This search goes through 13 crystals that contain germanium looking for a formation energy of -0.118 eV/atom (tolerance 0.020 eV/atom). Each candidate is calculated on its own, using PBEsol in the unnamed code.

Below is the volume per atom per candidate, as found in earlier calculations.

| candidate | structure | volume per atom (Å³) |
|---|---|---|
| InGeSbTe4 | I-4m2 | 30.1 |
| Co2SiGe | P2_1 | 11.2 |
| WMoSiGe | P3m1 | 15.1 |
| Ni6Ge2P | P-62m | 11.3 |
| Mg2GeSnO6 | C2/m | 10.1 |
| Zn2SiGeAs4 | I-4 | 21.8 |
| Mn3CoIr2Ge6 | Cmmm | 15.2 |
| Ru2Ge3 | I4/mmm | 14.3 |
| Si5Ge3 | Amm2 | 21.0 |
| Ni2Pd2SiGe | P-6m2 | 12.8 |
| SiGe2Sn | Pmm2 | 24.8 |
| TaSiGe | P4/nmm | 15.1 |
| Ta3WSi4Ge4 | Cm | 14.9 |

The choice is guided by earlier results for crystals that contain germanium, where a larger volume per atom mostly came with a higher formation energy. We started with Mg2GeSnO6. Its formation energy comes out at -2.053 eV/atom. Too low, so we chose InGeSbTe4, with a larger volume per atom of 30.1 Å³. It gives -0.058 eV/atom. Too high, so we chose SiGe2Sn, with a smaller volume per atom of 24.8 Å³. It gives 0.079 eV/atom. That went the wrong way for SiGe2Sn. Volume per atom clearly isn't the whole story, but the search goes on. Since the value exceeds the target, the next candidate is Si5Ge3, whose volume per atom is smaller at 21.0 Å³. Its result is 0.011 eV/atom. The linear estimate points to a volume per atom of about 13.8 Å³. Closest among the rest is Ru2Ge3, with 14.3 Å³. Result: -0.102 eV/atom. So this crystal is the one the search was after. Done after five runs.